**Search over biaxial strain in its plane for a wanted band gap of WTeSe (single layer)**

Sought: the biaxial strain in its plane at which WTeSe (single layer) has a band gap of 1.40 eV, within 0.01 eV. Calculations with PBEsol in GPAW 26.7.0. Of all settings, only 0, +0.75, +1.5 and +2.25 % can be used for runs.

Starting at +0.75 %, the result is 1.36 eV.

Too low. One run does not show which way to go, so a second run at 0 %: 1.42 eV. No setting meets the target of 1.40 eV. The neighbouring settings 0 % and +0.75 % bracket it, but neither is within tolerance. Closest is 0 % with 1.42 eV. A linear interpolation reaches the target at about +0.25 %.